At which biaxial strain in the (001) plane does the density of Sc3In2N5 (I4/mmm) reach 5.996 g/cm³, within 0.010 g/cm³? Calculations with revTPSS in VASP 6.6.1 answer this. Keep in mind that the crystal can be computed at -3, -2, -1 and 0 % only.

A first run is made at -2 %, and it gives 6.160 g/cm³.

It is known that stretching a crystal usually lowers its density. Since the value so far is too high, this points the search toward 0 %, and that setting gives 6.000 g/cm³. That result is close enough to 5.996 g/cm³, and the search stops after two runs.